For CuPt (R-3m), the biaxial strain in the (0001) plane is varied until the volume per atom is 13.52 Å³ within 0.02 Å³. All runs use PET-OMAD-S in UPET 0.3.1. The settings open to calculation are -1, -0.5, 0, +0.5 and +1 %, and no others.

At 0 % the result is 13.38 Å³. The value so far is too low. Since stretching a crystal usually gives it more volume, the next run uses +1 %, which gives 13.53 Å³. That is close enough to the target, so the search stops here.